## Which of the crystals of space group P4/mmm that contain copper has the wanted density

Among 12 crystals of space group P4/mmm that contain copper, the aim is one with a density of 6.6 g/cm³, within 0.3 g/cm³. Candidates are calculated one after another with PBEsol in VASP.

Each candidate's mean atomic mass is known beforehand and listed here.

\begin{tabular}{lr}
\hline
candidate & mean atomic mass (u) \\
\hline
Ca2NiCuO6 & 30 \\
Al4CuAg & 47 \\
ScVCu2 & 56 \\
NiCu6Pt & 79 \\
Al2CoCu & 44 \\
V2InCuO6 & 38 \\
Ti2AlCu & 47 \\
Co4NiCu5 & 61 \\
CoCu9Pt2 & 85 \\
Sc2V2CoCu & 52 \\
KCu4S3 & 49 \\
InCu2Ag & 87 \\
\hline
\end{tabular}

For crystals of space group P4/mmm that contain copper, earlier results show a higher density mostly in those with a higher mean atomic mass. The search follows this.

First candidate: Ca2NiCuO6, giving 4.8 g/cm³. Since the value is too low, the next choice is Al2CoCu, whose mean atomic mass is higher at 44 u. The result is 6.1 g/cm³. A straight line through the last two results puts the target at a mean atomic mass of about 49 u. Of those left, KCu4S3 comes nearest (49 u), and it gives 4.8 g/cm³. Against the rule of thumb, KCu4S3 moved the value away from the target. The mean atomic mass evidently does not decide alone. I continued from there. Since the value is too low, the next choice is Co4NiCu5, whose mean atomic mass is higher at 61 u. The result is 9.3 g/cm³. Too high. I moved to a lower mean atomic mass with Sc2V2CoCu (52 u), which gives 5.8 g/cm³. The last two results give a linear estimate of about 54 u for the mean atomic mass. Among the remaining candidates, ScVCu2 is nearest at 56 u. It gives 6.4 g/cm³. This crystal is the one being sought, so the search ends after six runs.